At which pressure does the volume per atom of Nb (bcc) reach 16.9 Å³, within 0.1 Å³? We answer this with calculations using PBE in CP2K 2026.2. Only the following settings can be used in a run: 0, 4, 8 and 16 GPa.

Run 1 is at 0 GPa and gives 18.3 Å³. At this point the result is too high. It is known that pressure lowers the volume per atom. Applying this, the next setting is 8 GPa, and the run gives 17.6 Å³.

A linear estimate from the last two runs puts the target near 16.0 GPa. We use the closest available setting, 16 GPa. It gives 16.9 Å³. This is within the tolerance, so the search ends.

For reference, the runs described so far are given below in the order of calculation.

| pressure (GPa) | volume per atom (Å³) |
|---|---|
| 0 | 18.3 |
| 8 | 17.6 |
| 16 | 16.9 |